At which thickness of a film with (0001) faces does the electron affinity of TiNiO3 (R-3) come to 6.659 eV, within 0.040 eV? We answer this with PBEsol+U calculations in SIESTA. The crystal structures were relaxed beforehand with PBE. The available settings are limited to 4.6, 9.2, 13.8 and 18.4 Å.

The first run, at 9.2 Å, gives 3.358 eV. Too low. One point gives no direction, so the second run is at 18.4 Å, giving 6.666 eV. This is within tolerance of the target, so the search ends.